The density of GaBAsN (P-6m2) is to be brought to 4.17 g/cm³, within 0.02 g/cm³, by choosing the pressure. Each run is a PET-MAD-S 1.6+D3(BJ) calculation in UPET. We may carry out runs at 0, 0.5, 1, 1.5 and 2 GPa and at no intermediate or additional settings.

Run 1 at 0 GPa: 4.03 g/cm³. The current result is too low. Given that pressure raises the density, 1 GPa is the sensible next choice, and it yields 4.22 g/cm³. The target lies between the results at 0 GPa and 1 GPa, so we try 0.5 GPa, in between. It gives 4.14 g/cm³. The target of 4.17 g/cm³ falls between the results for 0.5 GPa and 1 GPa, which are adjacent settings, yet neither result is within the tolerance. We therefore report the closest, 0.5 GPa, at 4.14 g/cm³. Linear interpolation between the two places the target at roughly 0.69 GPa.